The aim is to find the pressure at which the change in volume per atom of La2ScTiO6 (P4/mmm) reaches −3.47 %, within 0.10 %. Calculations with SevenNet-0 in SevenNet are used to answer this. At settings other than 1.5, 3, 4.5 and 6 GPa, no runs could be done.

The first run, at 4.5 GPa, gives −2.71 %. The value is too high. Since a single run does not show the direction, a second run follows at 3 GPa, giving −1.86 %.

The last two runs give a linear estimate of about 5.8 GPa. The nearest setting to this is 6 GPa, where the result is −3.51 %. The difference from the target is within the tolerance, and the search was complete after three runs.